**Crystals with the Heusler structure screened for a target linear thermal expansion coefficient at 300 K**

The task is to find, among 12 crystals with the Heusler structure, a crystal with a linear thermal expansion coefficient at 300 K of 15.1 ×10⁻⁶/K, within 0.4 ×10⁻⁶/K. Candidates are calculated one after another with PBEsol in Quantum ESPRESSO. The table below lists the shear modulus of every candidate, taken from earlier calculations.

```
candidate  shear modulus (GPa)
LiGa2Ru                     48
YPd2Pb                      26
ScGaCu2                     45
HfInAg2                     29
ZrZnAg2                     27
Li2MgPb                     20
LiIn2Ru                     46
LiIn2Rh                     43
HfInCu2                     56
NbAlRu2                    126
CuRh2Sn                     72
HfInAu2                     30
```

Among crystals with the Heusler structure, a higher shear modulus has mostly been found together with a smaller linear thermal expansion coefficient at 300 K in earlier results. The search makes use of this.

The calculation for HfInCu2, the first candidate, yields 11.6 ×10⁻⁶/K. Too low. We move to a lower shear modulus and take LiIn2Rh, whose shear modulus is 43 GPa. The result is 15.0 ×10⁻⁶/K. With this value the target of 15.1 ×10⁻⁶/K is met within the tolerance, and this crystal is taken as the one sought.